### Crystals that contain zinc: screening by volume per atom

Among 10 crystals that contain zinc, one with a volume per atom of 21.8 Å³ within 0.7 Å³ is sought. PBE calculations in VASP treat one candidate at a time. For every candidate the mean atomic mass is available beforehand:

```
candidate           mean atomic mass (u)
ZnGa2O4 (R3m)                       38.4
Zn2Hg3Te4Se (Cm)                   132.2
Zn2Bi (P6/mmm)                     113.2
MnZnAl9W (P-6m2)                    45.6
Zn4Te2SeS (P3m1)                    78.5
LuZnTlC2 (P-4m2)                    93.8
Zn2InAuSe4 (I-42m)                  94.8
Sr2ZnWS6 (Fm-3m)                    61.7
ZnGeAs2 (R3m)                       72.0
Mg2ZnHgTe4 (I-4)                   103.1
```

Among crystals that contain zinc, a higher mean atomic mass has mostly gone with a larger volume per atom in earlier results. The choice of the next candidate relies on this, within crystals that contain zinc only. Starting with ZnGeAs2, the calculated volume per atom is 23.7 Å³. Too high: the search moves to a lower mean atomic mass, choosing Sr2ZnWS6 (61.7 u). The result is 22.4 Å³. The search stops here, since this crystal meets the target. Total: two runs.